The question is at which biaxial strain in the (001) plane the volume per atom of ZrRu (CsCl type) reaches 17.76 Å³, within 0.06 Å³. This is answered by calculations with WC in SIESTA 5.4.2. Only a fixed set of settings can be used for the runs, namely -3, -1.5, 0, +1.5 and +3 %.

At 0 %, a value of 17.03 Å³ is obtained.

The value so far is too low. Since stretching a crystal usually gives it more volume, the next run uses +3 %, which gives 17.72 Å³.

That lies within the tolerance, and no further runs were needed.